At which share of In replaced by Ga does the mean nearest-neighbour distance of InP (zinc blende) reach 2.359 Å, within 0.010 Å? We answer this with PBEsol calculations in VASP 6.6.1. The accessible settings are restricted to 0, 25, 50, 75 and 100 %.

Starting at 25 % gives 2.443 Å. This is too high, and one run does not show the direction, so a second run follows at 0 %. It gives 2.546 Å. A linear estimate from the last two runs points to about 45 %. We run the nearest setting, 50 %, and obtain 2.417 Å. Linear estimation puts the target at about 72 %. The nearest setting available is 75 %, giving 2.387 Å. From a straight line through the last two points, the target lies near 98 %. The run at 100 %, closest to it, yields 2.354 Å. This satisfies the tolerance, and the search is complete after five runs.

The complete sequence of runs is given in the following table.

| share replaced (%) | mean nearest-neighbour distance (Å) |
|---|---|
| 25 | 2.443 |
| 0 | 2.546 |
| 50 | 2.417 |
| 75 | 2.387 |
| 100 | 2.354 |